Finding the biaxial strain in the (11-20) plane that gives Al2AsP (P3m1) the wanted in-plane stress

For Al2AsP (P3m1), the in-plane stress should come to -3.8 GPa, within 0.4 GPa, and the task is to find the biaxial strain in the (11-20) plane that does this. Calculations are made with PBEsol in VASP. The setup allows runs at -2.4, -1.2, +1.2 and +2.4 %, with no settings in between or beyond these.

The first run, at +1.2 %, gives 1.9 GPa. The value so far is too high. Since more stretching needs more tensile stress, the next run moves to -1.2 %, which gives -1.9 GPa. A linear estimate from the last two points puts the target near -2.4 %. I run at -2.4 %, the closest setting, and get -3.7 GPa. This meets the target of -3.8 GPa within the tolerance, which ends the search.